Searching crystals of space group R3m for a wanted elastic constant C44

Which of 8 crystals of space group R3m has an elastic constant C44 of 25.53 GPa, within 1.00 GPa? To find out, we run MACE-MPA-0 calculations in MACE 0.3.16, one candidate per run.

Here is the mean nearest-neighbour distance for every candidate, taken from earlier calculations:

```
candidate,mean nearest-neighbour distance (Å)
Zn3Hg2Se4S,2.491
Ga2CO,1.971
HfTi4Nb2N7,2.154
AlIn4As3P2,2.563
AlIn4Sb2As3,2.686
ZnS,2.359
AlGa4In3As8,2.519
Zn7Se3S4,2.393
```

Because earlier results for crystals of space group R3m show a larger mean nearest-neighbour distance mostly paired with a lower elastic constant C44, the mean nearest-neighbour distance guides which candidate to try. Our first calculation is for AlIn4Sb2As3, which comes to 17.27 GPa. The result lies below the target. The next candidate therefore has a smaller mean nearest-neighbour distance, namely AlIn4As3P2 at 2.563 Å, and gives 21.03 GPa. A straight line through the last two results puts the target at a mean nearest-neighbour distance of about 2.416 Å. Of the candidates left, Zn7Se3S4 is nearest, at 2.393 Å, and gives 24.96 GPa. That matches 25.53 GPa, so the search ends here after three runs.